Adjustment of biaxial strain in the (001) plane to obtain a given density in ZrTi3N4 (Cmmm)

At which biaxial strain in the (001) plane does the density of ZrTi3N4 (Cmmm) come to 5.94 g/cm³, within a tolerance of 0.01 g/cm³? This is established through calculations with PBE using VASP. Results can be obtained at -1.6, -0.8, 0, +0.8 and +1.6 %, and at no other settings.

An initial calculation at 0 % yields 5.88 g/cm³.
It is known that stretching a crystal usually lowers its density. As the value at this stage is too low, the search proceeds to −0.8 %, which gives 5.94 g/cm³.
This agrees with the target within the tolerance, so no further calculation is required.